Which of 9 crystals that contain iridium reaches a density of 3.05 g/cm³, within 0.30 g/cm³? We answer this with MACE-MPA-0 in MACE, calculating one candidate at a time.

Below, we list the mean atomic mass that is already known for each candidate.

| candidate | structure | mean atomic mass (u) |
|---|---|---|
| Cs2LiIrC6N6 | Fm-3m | 39 |
| CrIr3 | Cu3Au type | 157 |
| Ba3IrO6 | C2/m | 70 |
| Co2RhIr | R-3m | 103 |
| IrTe2 | C2/m | 149 |
| PdPtIr2Si4 | Pm | 100 |
| Ti4CoIr3Sb4 | P-43m | 110 |
| FeNi2Ir | Pmm2 | 91 |
| Al3Co2Ir | P-3m1 | 65 |

In earlier results, crystals that contain iridium whose mean atomic mass is higher mostly show a density that is higher. The choice of candidates relies on this.

We start with Co2RhIr, whose density comes out as 13.21 g/cm³.

The result exceeds the target. We pick Cs2LiIrC6N6, with a lower mean atomic mass of 39 u, and obtain 3.26 g/cm³.

That matches the target of 3.05 g/cm³ within the tolerance, and the search ends after two runs.